# Target volume per atom of TaNb3N4 (Pm): scan over strain along [010] under uniaxial stress

The volume per atom of TaNb3N4 (Pm) was to be brought to 13.084 Å³, within 0.004 Å³, by choice of the strain along [010] under uniaxial stress. The runs used PBE in the unnamed code. No runs were possible between or beyond the listed settings, which were -1, -0.5, 0, +0.5 and +1 %.

The first run, at 0 %, gave 13.064 Å³.

The next setting, +0.5 %, was chosen on the side indicated by the fact that stretching a crystal usually gives it more volume, as the value so far was too low. It gave 13.085 Å³.

This was within the tolerance, and the search ended after two runs.

Interpolation between the runs put the exact value of 13.084 Å³ at about +0.476 %.